The task is to find, among 10 crystals of space group Pm-3n, a crystal with a density of 10.0 g/cm³, within 0.4 g/cm³. Candidates are calculated one after another with PBE in the unnamed code.

The candidates and their known mean atomic mass are as follows.

| candidate | mean atomic mass (u) |
|---|---|
| Nb3Sn | 99.36 |
| Pt | 195.08 |
| Hf | 178.49 |
| Ni3O | 48.02 |
| BN | 12.41 |
| GaN | 41.87 |
| Ru | 101.07 |
| Ca | 40.08 |
| Mo | 95.95 |
| AlN | 20.49 |

Among crystals of space group Pm-3n, a higher mean atomic mass has mostly been found together with a higher density in earlier results. The search makes use of this. For Pt, taken first, the result is 20.0 g/cm³. The result exceeds the target. The next candidate therefore has a lower mean atomic mass: Mo (95.95 u), which gives 9.9 g/cm³. The result falls within the tolerance, and the search among the crystals stops here after two runs.